Goal: a minimum optical phonon frequency of 148.0 cm⁻¹ (within 0.4 cm⁻¹) for Ga2Pt (antifluorite), reached by changing the biaxial strain in the (001) plane. Calculations were done with PBE in GPAW. Only the settings -0.8, 0, +0.8 and +1.6 % were available for the runs.

A first run was made at 0 % and gave 155.5 cm⁻¹. Too high. With only one point the direction was unclear, so we ran a second calculation at +0.8 %, which gave 151.9 cm⁻¹.

Drawing a straight line through the last two results put the target near +1.67 %. The closest setting we could use was +1.6 %. It gave 147.9 cm⁻¹. That result met the target of 148.0 cm⁻¹, and no further runs were made.